For Ba2ZrSnO6 (P4/mmm), find the biaxial strain in the (110) plane that gives a mean nearest-neighbour distance of 2.2681 Å, to within 0.0010 Å. You compute each setting with LAK in VASP 6.6.1. You can run the calculation only at 0, +1.2, +2.4 and +3.6 %.

The search begins at 0 %, which gives 2.2628 Å. So far the result is too low. We know that stretching a crystal usually moves its atoms apart. This tells us which side to search, and the next run uses +2.4 %, which gives 2.2750 Å. Drawing a straight line through the last two results puts the target near +1.0 %. The run at +1.2 %, the nearest setting, gives 2.2687 Å. This lies within the tolerance, so the search stops.